The task was to set the share of Te replaced by Se so that HfTeS (single layer) had a band gap of 0.29 eV, within 0.05 eV. Calculations with r2SCAN in VASP 6.6.1 answered it. We could run the calculations at 0, 25, 50, 75 and 100 % and at no other settings.

At 75 %, the first run gave 0.90 eV. The value lay above the target. One run could not tell us which way to move. At 50 %, we got 0.79 eV. The result improved but did not reach the target. At 25 %, further along, we got 0.45 eV. Still short of the target, but in the right direction. We continued to 0 %, which gave 0.30 eV. This lay within the tolerance of the target, so we stopped.